The task is to find a crystal with a density of 7.9 g/cm³, within 0.2 g/cm³, among 12 crystals that contain oxygen. Calculations run one by one with r2SCAN in GPAW.

The table lists the mean atomic mass of all candidates, known beforehand.

| candidate | mean atomic mass (u) |
|---|---|
| BaSrHf2O6 (P4/mmm) | 67.8 |
| HfTiPb2O6 (Fm-3m) | 73.7 |
| BaZr2PbO6 (Amm2) | 62.3 |
| MgTiO3 (cubic perovskite) | 24.0 |
| AlGaIn2O4 (P-3m1) | 48.8 |
| Mg3SiO (Pm-3m) | 23.4 |
| Mg3NiO4 (Pm-3m) | 24.5 |
| Ca2TaBiO6 (Fm-3m) | 56.6 |
| CsKGeH6O6 (R3) | 23.1 |
| Si3GeO8 (Pmmm) | 23.7 |
| Hf3SiO8 (Immm) | 57.6 |
| Li2InRhO4 (P-3m1) | 37.0 |

Among crystals that contain oxygen, a higher mean atomic mass mostly goes with a higher density. This is known from earlier results. The search uses it to pick candidates.

1. The first candidate is Ca2TaBiO6. Its density comes out as 6.2 g/cm³.
2. The result is below the target. HfTiPb2O6 has a higher mean atomic mass (73.7 u) and is tried next. It gives 9.3 g/cm³.
3. The two latest results on a straight line point to a mean atomic mass near 66.0 u. Of the remaining crystals, BaSrHf2O6 is closest, with 67.8 u. It gives 7.9 g/cm³.

This crystal fits. The search is complete after three runs.